# Screening crystals of space group C2/m that contain silicon for a chosen formation energy

The target is a formation energy of -0.5041 eV/atom, within 0.0600 eV/atom. The candidates are 10 crystals of space group C2/m that contain silicon. Each run uses PBE in VASP on one candidate. The mean nearest-neighbour distance of each candidate is known from earlier calculations. The table lists these values.

```json
[
  {"candidate": "Nb4SiCN2", "mean nearest-neighbour distance (Å)": 2.2012},
  {"candidate": "ZrTi2MoSi4", "mean nearest-neighbour distance (Å)": 2.5308},
  {"candidate": "CoW3Si6Ge2", "mean nearest-neighbour distance (Å)": 2.5700},
  {"candidate": "Pt6Si3Ge", "mean nearest-neighbour distance (Å)": 2.5061},
  {"candidate": "Hf6SiSnO16", "mean nearest-neighbour distance (Å)": 2.0099},
  {"candidate": "TaW2Si6", "mean nearest-neighbour distance (Å)": 2.6412},
  {"candidate": "Co4RuSi10", "mean nearest-neighbour distance (Å)": 2.3061},
  {"candidate": "Y2Al2SiGe", "mean nearest-neighbour distance (Å)": 2.7689},
  {"candidate": "SiGeSn2O8", "mean nearest-neighbour distance (Å)": 1.8795},
  {"candidate": "Ag2SiPbS4", "mean nearest-neighbour distance (Å)": 2.5050}
]
```

The choice of candidates is guided by earlier results. For crystals of space group C2/m that contain silicon, those with a larger mean nearest-neighbour distance mostly have a higher formation energy.

A first calculation for Pt6Si3Ge yields a formation energy of -0.5897 eV/atom.

Too low a value calls for a larger mean nearest-neighbour distance. The next candidate is ZrTi2MoSi4, at 2.5308 Å. The result is -0.5313 eV/atom.

This value is close enough to the target. No further crystal is checked.